Which of 11 crystals of four elements has an effective electron mass of 0.356 mₑ, within 0.050 mₑ? To answer this, the effective electron mass is calculated for one candidate at a time with PBEsol in CP2K 2026.2.

Previous calculations give the minimum direct gap for each of the candidates. These values are set out in the table that follows.

```
candidate	minimum direct gap (eV)
TiNbAlO6 (P4_2nm)	1.81
ScGaIn2N4 (R-3m)	1.23
SiGeSn2O8 (C2/m)	0.88
Rb2NaRhF6 (Fm-3m)	1.85
YInSeO (R3m)	1.94
AlGaIn2N4 (Cm)	0.51
BaCaZr2O6 (Amm2)	3.62
Cs2SnPbI6 (P4/mmm)	0.60
Zn2CdHgS4 (P3m1)	0.59
LaAl2BiO6 (R32)	2.57
Sr2MgSO6 (Fm-3m)	1.68
```

Previous work on crystals of four elements shows that a larger minimum direct gap usually goes with a larger effective electron mass. Within crystals of four elements, this serves as a guide when choosing which candidate to calculate.

The first calculation, for TiNbAlO6, yields 1.251 mₑ.

Too high, so the search moves to a smaller minimum direct gap. Zn2CdHgS4, at 0.59 eV, yields 0.094 mₑ.

On a straight line through the two latest results, the target corresponds to a minimum direct gap of about 0.87 eV. Among the remaining candidates SiGeSn2O8 is nearest, with 0.88 eV. Its value is 0.190 mₑ.

A straight line through the last two results puts the target at a minimum direct gap of about 1.38 eV. Of the candidates left, ScGaIn2N4 comes closest (1.23 eV), and it gives 0.277 mₑ.

A linear estimate from the last two results places the target at a minimum direct gap of about 1.55 eV. The nearest remaining candidate is Sr2MgSO6, at 1.68 eV, which yields 0.384 mₑ.

The crystal sought has therefore been found, after five runs.